We look for the pressure that brings the lattice parameter b of SrSnO3 (Imma) to 7.925 Å, within 0.008 Å, using rigid-ion Morse calculations in LAMMPS. Only the settings 0, 2.5, 5, 7.5 and 10 GPa are available for calculation.

The first run, at 0 GPa, gives 8.098 Å. The value so far is too high. Since pressure usually shortens the lattice parameters, the next run moves to 5 GPa, which gives 8.008 Å. A linear estimate from the last two results points to about 9.6 GPa. We run the closest setting, 10 GPa, and get 7.930 Å. That is within the tolerance, so the search stops here.

The following table collects each calculation from the text, in the sequence in which it ran.

```
pressure (GPa),b (Å)
0,8.098
5,8.008
10,7.930
```